### Determination of the biaxial strain in the (001) plane at which WMoO6 (P4mm) attains a specified density

Which biaxial strain in the (001) plane gives WMoO6 (P4mm) a density of 5.407 g/cm³, to a tolerance of 0.006 g/cm³? Runs with LAK in VASP 6.6.1 settle the question. Results can be obtained at 0, +0.75, +1.5 and +2.25 % and at no other setting.

At 0 %, the starting point, the result is 5.446 g/cm³. The search has so far produced a value that is too high. Because stretching a crystal usually lowers its density, it proceeds to +0.75 %, where the result is 5.410 g/cm³. This falls within the tolerance of the target, so the search ends.